We look for a crystal with a surface energy of 1.80 J/m², give or take 0.08 J/m², among 12 films with (10-10) faces. Each candidate is calculated in turn with PET-OMAD-S in UPET 0.3.1.

We start from results that are already available. Earlier calculations give the following values of mean nearest-neighbour distance for the candidates.

```
candidate        crystal structure    film  mean nearest-neighbour distance (Å)
ZrHf2C3(10-10)               P-3m1   5.7 Å                                 2.13
RhTe2(10-10)             CdI2 type  10.2 Å                                 2.60
CdTe(10-10)               wurtzite   7.9 Å                                 2.75
AlN(10-10)                wurtzite  16.2 Å                                 1.86
Sc2GaN3(10-10)               P-3m1   5.5 Å                                 1.95
MgSn2Br6(10-10)              P-31m  18.2 Å                                 2.72
VP(10-10)                NiAs type  13.4 Å                                 2.34
LiSbTe2(10-10)               P-3m1   7.4 Å                                 2.84
MgCdSe2(10-10)              P6_3mc   7.5 Å                                 2.52
AlInO3(10-10)             P6_3/mmc  11.3 Å                                 1.91
ScCuSi(10-10)                P-62m  21.9 Å                                 2.53
MoN(10-10)                P6_3/mmc  12.4 Å                                 2.12
```

In films with (10-10) faces, as earlier results show, the surface energy mostly decreases as the mean nearest-neighbour distance becomes larger. This served as our guide in the search.

The first candidate is Sc2GaN3(10-10), and its surface energy comes out as 2.12 J/m². The result is above the target. We therefore pick MoN(10-10), whose mean nearest-neighbour distance is larger at 2.12 Å, and obtain 1.85 J/m². This is within the tolerance of the target value, so this crystal is the one we wanted and no further candidates need to be checked.